For C (diamond), the volume per atom was varied to bring the pressure to -0.9 GPa, within 3.0 GPa. Each run was a PBEsol+D4 calculation in VASP. The only settings at which runs could be carried out were 5.331, 5.445, 5.572, 5.672 and 6.012 Å³.

The search began at 5.445 Å³, with a result of 12.2 GPa. At this point the value was too high. From physics, a smaller volume means a higher pressure. Following this, 5.572 Å³ was run next and gave 0.1 GPa. This result was close enough to the target of -0.9 GPa, and the search was stopped after two runs.